## Tuning the band gap of Ga3AlAs4 (P-43m) by share of Ga replaced by In

Target: a band gap of 0.897 eV for Ga3AlAs4 (P-43m), with a tolerance of 0.040 eV. The setting to vary is the share of Ga replaced by In, and the calculations use G0W0@PBE in VASP. Structural relaxation was done beforehand, with r2SCAN. We can only run the calculations at 0, 33.3, 66.7 and 100 %.

Run one is at 100 %. It gives 0.763 eV. The value from the first run, made at the extreme setting, is too low. With only one direction left, we take 33.3 % next. The result is 1.152 eV. Following a straight line through the two latest results, the target should lie near 77 %. The run at 66.7 %, the nearest setting, gives 0.879 eV. This meets the target of 0.897 eV within the tolerance. The search is complete.